**A search over biaxial strain in the (0001) plane for a target in-plane stress in KAlSiO4 (P6_3)**

We want to find the biaxial strain in the (0001) plane at which KAlSiO4 (P6_3) has an in-plane stress of -1.2 GPa, to within 0.2 GPa. The calculations are done with PET-OMat-S in UPET. The runs can only be carried out at the following settings: -2, -1, +1 and +2 %.

The first run, at +2 %, gives 2.2 GPa. Known from physics: more stretching needs more tensile stress. With the current value too high, the search moves to -1 % and obtains -1.2 GPa. That is close enough to the target, and no further run is needed.